**A search over the strain along [100] under uniaxial stress for a given minimum direct gap of Ta2O5 (Cmmm)**

Task: find the strain along [100] under uniaxial stress that gave Ta2O5 (Cmmm) a minimum direct gap of 2.696 eV, to within 0.005 eV. The calculations were done with PBEsol in VASP 6.6.1. The available settings were -0.8, 0, +0.8 and +1.6 %, and no calculations were made between or beyond them.

At 0 %, the first calculation gave 2.731 eV. Too high, but one run alone did not reveal which way to move. A run at +0.8 % followed and gave 2.699 eV. The value was within the tolerance of the target, which ended the search.